The question here is which of 13 films with (100) faces has an ionisation energy of 5.8 eV, to within 0.1 eV. I calculated the ionisation energy of the candidates one after another with HSE06@PBE, using GPAW. The crystal structures were relaxed beforehand with PBE.

The band gap of every candidate is known from earlier calculations and is given in the following table.

| candidate | crystal structure | film | band gap (eV) |
|---|---|---|---|
| ZrSiO4(100) | I-4m2 | 7.5 Å | 4.8 |
| Al2Ga3As5(100) | Imm2 | 8.1 Å | 1.8 |
| BaZnPF(100) | P4/nmm | 6.3 Å | 1.5 |
| SiGe(100) | Pmma | 11.9 Å, H-capped | 1.6 |
| GeSnO4(100) | Pmn2_1 | 7.7 Å | 1.9 |
| Al3As2N(100) | I-4m2 | 9.4 Å | 1.2 |
| Li3Be5Ag2As5(100) | – | 9 Å, Ag at the surface | 1.0 |
| SnO2(100) | rutile | 4.8 Å | 3.2 |
| Nb2O5(100) | C2/m | 19.4 Å | 3.4 |
| LiAg3Cl4(100) | C2/m | 12.8 Å | 3.1 |
| GaInAsP(100) | Pmn2_1 | 4.1 Å | 2.4 |
| Mg2ZnO3(100) | C2/m | 12.8 Å | 4.1 |
| Ga6AsP5(100) | C2 | 17.6 Å | 1.7 |

For films with (100) faces, previous results indicate that the ionisation energy is mostly higher when the band gap is larger. This guided my selection.

The search opened with SnO2(100), which yielded 9.4 eV.

Since the result is above the target, the next candidate was Li3Be5Ag2As5(100), with a smaller band gap of 1.0 eV. This gave 4.8 eV.

A straight line through the last two results puts the target at a band gap of about 1.5 eV. Of the remaining candidates, BaZnPF(100) comes closest, at 1.5 eV, and it gave 4.2 eV.

The result for BaZnPF(100) moved away from the target, contrary to the rule of thumb, so the band gap is evidently not all that matters. I continued the search nonetheless. Since the result is below the target, the next candidate was LiAg3Cl4(100), with a larger band gap of 3.1 eV. This gave 7.2 eV.

Drawing a straight line through the two most recent points, I expect the target at a band gap of roughly 2.4 eV. I therefore calculated GaInAsP(100), whose band gap of 2.4 eV is the closest left, and obtained 5.8 eV.

This crystal is therefore the one I was looking for.